The task here is to pick out, from 8 selenium interstitials, one with a defect formation energy of 1.360 eV to within 0.020 eV. The defect formation energy is calculated one crystal after another, using PET-MAD-S 1.6+D3(BJ) in UPET.

Earlier calculations give the maximum shift of a host atom of every candidate, listed below.

```
candidate,crystal structure,defect,max. shift of a host atom (Å)
ScCu3Se3,R-3,"Se interstitial, cell of 29 atoms",1.304
K2Se,antifluorite,"Se interstitial, cell of 25 atoms",0.448
NaCuSe,Cmme,"Se interstitial, +0.8% biaxial strain in the (110) plane, cell of 25 atoms",0.942
HfSnSe2S2,P2/m,"Se interstitial, cell of 25 atoms",1.314
Zn2TeSe,P3m1,"Se interstitial, cell of 37 atoms",1.280
Sn2SeS3,Ima2,"Se interstitial, cell of 25 atoms",1.293
BaCu2Se2,I4/mmm,"Se interstitial, cell of 26 atoms",1.300
BiSeI,Pnma,"Se interstitial, cell of 25 atoms",0.743
```

For selenium interstitials, previous results show the defect formation energy is mostly higher where the maximum shift of a host atom is larger. We use this to pick the next candidate. I started with the Se interstitial in Sn2SeS3, which gives a defect formation energy of 1.820 eV. Too high. Going to a smaller maximum shift of a host atom, I picked the Se interstitial in BiSeI (0.743 Å), which gives 1.350 eV. That is the one. Finished after two runs.